### Determination of the biaxial strain in the (110) plane that gave Ni2PCl (P-4m2) the wanted volume per atom

Calculations with PBE in VASP were run to find the biaxial strain in the (110) plane that brought the volume per atom of Ni2PCl (P-4m2) to 15.89 Å³ within 0.01 Å³. The calculations could be set up at -0.8, 0, +0.8 and +1.6 % and at no other settings.

The search started at 0 %, which gave 15.92 Å³. Because stretching a crystal usually gives it more volume, and because the value so far was too high, the search continued with -0.8 %. This run gave 15.88 Å³. This satisfied the target value, 15.89 Å³, within the tolerance. The search was stopped after two runs. An interpolation between the runs put exactly 15.89 Å³ at approximately -0.600 %.